### ZrHfO4 (P-4m2): which biaxial strain in the (001) plane gave the volume per atom we were after

What we set out to find was the biaxial strain in the (001) plane that brought the volume per atom of ZrHfO4 (P-4m2) to 10.62 Å³ within 0.03 Å³, using PBEsol calculations in VASP. Only the settings -2, -1, 0, +1 and +2 % are admissible for the calculations.

Our first try was at 0 %, which came out at 10.94 Å³. Since stretching a crystal usually gives it more volume, and our value was too high, we went to -2 % next. It came out at 10.61 Å³. That was within the tolerance, so we stopped there.